The biaxial strain in the (001) plane at which the strain normal to the plane of V3B4 (Immm) reaches -0.624 % within 0.090 % is sought. It is determined by MACE-MPA-0 calculations with MACE. The settings available for runs are limited to -1.6, -0.8, +0.8 and +1.6 %.

At +0.8 %, a value of -0.465 % is obtained. It is known that a crystal that is stretched in a plane usually gets thinner across it. With the current value too high, +1.6 % was therefore chosen next, and -0.917 % was obtained. The target of -0.624 % is bracketed by the adjacent settings +0.8 % and +1.6 %, neither of which is close enough. The best available result is therefore -0.465 %, from +0.8 %. A straight line between the two results reaches -0.624 % at approximately +1.08 %.